# Identification of a crystal of prescribed electron affinity among films that contain iodine

Among 15 films that contain iodine, a crystal with an electron affinity of 4.28 eV (tolerance 0.10 eV) is sought. Candidates are calculated one after the other with HSE06@PBE using GPAW. All crystal structures had first been relaxed with r2SCAN before the values were calculated.

In the following table, the band gap known from earlier calculations is shown for each candidate.

```
candidate      crystal structure                     film  band gap (eV)
InI(001)                    Cmcm                    4.7 Å          2.578
CsI(001)                       –  12 Å, Cs at the surface          4.779
CsRb2I3(001)                   –  12 Å, Rb at the surface          4.575
CsI3(001)                   Pnma                   10.5 Å          2.773
CsBaI3(100)                 Pnma                    9.1 Å          4.622
Rb2PtI6(111)               Fm-3m                    6.4 Å          1.708
Cs2PtI6(111)               Fm-3m                    6.5 Å          1.809
TlI(110)               CsCl type                    8.9 Å          2.313
Rb2ICl(110)               P4/mmm                    8.8 Å          4.446
KIO3(11-20)                  R3m                    9.2 Å          4.351
CaI2(001)                   Pnnm                   13.7 Å          4.783
Cs2IBr(110)               P4/mmm                   15.5 Å          4.575
CsICl2(10-10)               R-3m                    3.6 Å          4.036
BiSI(010)                   Pnma                    8.3 Å          2.930
BiSeI(010)                  Pnma                    4.2 Å          2.851
```

In earlier results for films that contain iodine, the band gap and the electron affinity mostly change in opposite directions: a larger band gap is accompanied by a smaller electron affinity. The choice of candidates follows this trend.

The first candidate is BiSeI(010), and its electron affinity comes out as 3.79 eV. As the value lies below the target, TlI(110) is selected, having a smaller band gap of 2.313 eV. It gives 3.61 eV. For TlI(110), the rule of thumb fails, as the result departs from the target. Other factors besides the band gap must play a part, and the search proceeds. As the value lies below the target, Rb2PtI6(111) is selected, having a smaller band gap of 1.708 eV. It gives 4.42 eV. A straight line through the last two results puts the target at a band gap of about 1.813 eV. Of the candidates left, Cs2PtI6(111) comes nearest, at 1.809 eV. It gives 4.27 eV. This is the crystal that was sought, and the search ends after four runs.